Which of 10 films with (001) faces has an ionisation energy of 5.204 eV, within 0.100 eV? The ionisation energy is calculated with LDA in SIESTA 5.4.2, one candidate at a time. All structures come from an earlier relaxation with PBE. The table lists the band gap of each candidate from earlier calculations.

| candidate | crystal structure | film | band gap (eV) |
|---|---|---|---|
| HfCdO3(001) | C2/m | 7.1 Å | 2.66 |
| HfGeO4(001) | I4_1/a | 5.3 Å | 3.11 |
| Ag2SO4(001) | Fddd | 12.3 Å | 1.29 |
| SrMoO4(001) | I4_1/a | 9.1 Å | 3.52 |
| CaSnO3(001) | Pnma | 11.2 Å | 1.23 |
| Ba2MnO3(001) | C2/c | 19.0 Å | 0.56 |
| Li2InCuP2(001) | – | 7 Å, Li at the surface | 0.63 |
| FeSiO3(001) | C2/c | 5.0 Å | 0.30 |
| ScAlN2(001) | – | 9 Å, Al at the surface | 0.41 |
| Sc2InN3(001) | Immm | 9.7 Å | 0.78 |

Earlier work on films with (001) faces links band gap to ionisation energy. A larger band gap mostly comes with a higher ionisation energy. The choice of candidates follows this.

1. We start with SrMoO4(001), which gives 7.194 eV.
2. The result is above the target, so we pick a crystal with a smaller band gap. This is HfCdO3(001), with 2.66 eV. It yields 6.552 eV.
3. The last two results, joined by a straight line, suggest a band gap of about 0.85 eV. Next is Sc2InN3(001), whose band gap of 0.78 eV comes nearest. It gives 3.802 eV.
4. Too low. Next comes Ag2SO4(001), whose band gap is larger at 1.29 eV. Its result is 6.478 eV.
5. A linear estimate from the last two results points to a band gap of about 1.05 eV. The closest candidate left is CaSnO3(001), with 1.23 eV. Its result is 6.157 eV.

The search ends without a match. The results so far and the search rule place the wanted band gap between 0.78 eV and 1.23 eV. None of the untried candidates falls in that range. The closest result was 6.157 eV, for CaSnO3(001).